Among 16 crystals that contain potassium, we looked for one with a maximum zone-centre phonon frequency without LO shift of 255.76 cm⁻¹, within 30.00 cm⁻¹. The maximum zone-centre phonon frequency without LO shift was calculated with r2SCAN in GPAW, candidate by candidate.

For each candidate, the mean atomic mass was known in advance. The table gives it.

```
candidate         structure  mean atomic mass (u)
K3Bi                  Fm-3m                    82
CsKMgTe2              P-4m2                    90
KLiTe2             P6_3/mmc                    75
K2Ag2TeSe              P4mm                    83
KInSe2                P-4m2                    78
KNaAl2Ge2              P4mm                    44
KNbH3      cubic perovskite                    27
KZnP               P6_3/mmc                    45
KAg2PS4               I-42m                    52
KNaHI                  P4mm                    47
KMgP                 P4/nmm                    31
RbKH2                P4/mmm                    32
K3Sb               P6_3/mmc                    60
KMgSb                P4/nmm                    62
KMgAs                P4/nmm                    46
K2IBr                P4/mmm                    71
```

We relied on a trend seen in crystals that contain potassium. Where the mean atomic mass was higher, the maximum zone-centre phonon frequency without LO shift was mostly lower. The next candidate was picked on that basis. We started with K2IBr. It gave 139.41 cm⁻¹. Too low. The next candidate needed a lower mean atomic mass. KMgSb had 62 u and gave 270.23 cm⁻¹. The crystal matched the target. We stopped here.